We want to find which of 8 crystals of space group I-42d has a minimum direct gap of 1.604 eV, within 0.200 eV. We calculate the minimum direct gap for one candidate at a time with G0W0@PBE in VASP. We first relax all structures with PBE and then carry out the calculations on them. We already know the mean atomic mass of all candidates, as the following table shows.

```
candidate  mean atomic mass (u)
SiO2                       20.0
SiSe2                      62.0
MgSiP2                     28.6
SiPbC2                     64.8
SnS2                       60.9
LiPN2                      16.5
SiSnC2                     42.7
SiS2                       30.7
```

To choose the next candidate, I rely on earlier results for crystals of space group I-42d: those with a higher mean atomic mass mostly have a smaller minimum direct gap.

We begin the search with MgSiP2. Its minimum direct gap comes out as 2.038 eV.

Since the last value is too high, the next candidate is SiS2, with a higher mean atomic mass of 30.7 u. We obtain 4.724 eV.

Instead of approaching the target, the result for SiS2 moves away from it. So the mean atomic mass is only part of the picture, and we carry on. Because the result is too high, we move to a higher mean atomic mass and choose SiSe2 (62.0 u). Its result is 3.721 eV.

This is above the target, so we pick a crystal with a higher mean atomic mass next: SiPbC2, with a mean atomic mass of 64.8 u. It gives 1.650 eV.

The search stops here, after four runs, because this crystal meets the target closely enough.